Calculations with PET-OMAD-S+D3(BJ) in UPET determine at which thickness of a film with (10-10) faces the surface energy of CdS (wurtzite) comes to 0.604 J/m² within 0.001 J/m². The available settings are limited to 3.6, 7.2, 10.7 and 14.3 Å.

Our starting point is 7.2 Å, with a result of 0.589 J/m².

This is too low, and a single run does not show which way to go, so we add a run at 10.7 Å. It gives 0.604 J/m². This satisfies the tolerance, and the search concludes.